## Which pressure gives ZnTe (P6_3mc) the wanted minimum direct gap

I looked for the pressure at which the minimum direct gap of ZnTe (P6_3mc) comes to 2.62 eV, within 0.02 eV, using HSE06@PBE in GPAW. The crystal structures had been relaxed with PBEsol before these calculations. Settings other than 0, 2, 4 and 6 GPa cannot be run.

The first setting is 2 GPa. The result is 2.43 eV.

The value lies below the target. To learn which way to go, a second run was made at 6 GPa, giving 2.68 eV.

The target lies between the results at 2 GPa and 6 GPa, so the next run is at 4 GPa, between them. It gives 2.62 eV.

This meets the target of 2.62 eV within the tolerance, and the search stops after three runs.